**Search over biaxial strain in the (100) plane for a target volume per atom of Cu3Ag3Sn2 (Pmm2)**

Target: volume per atom of Cu3Ag3Sn2 (Pmm2) equal to 16.33 Å³, within 0.02 Å³. The biaxial strain in the (100) plane needed is found from PET-MAD-S 1.6 calculations in UPET. Only the settings -1.5, -0.75, 0, +0.75 and +1.5 % are available for calculation.

Starting at -0.75 %, a value of 16.42 Å³ is found. Because stretching a crystal usually gives it more volume, and the value obtained so far is too high, the search was moved to -1.5 %. This run gave 16.32 Å³. This falls within the tolerance, so no further settings were tried.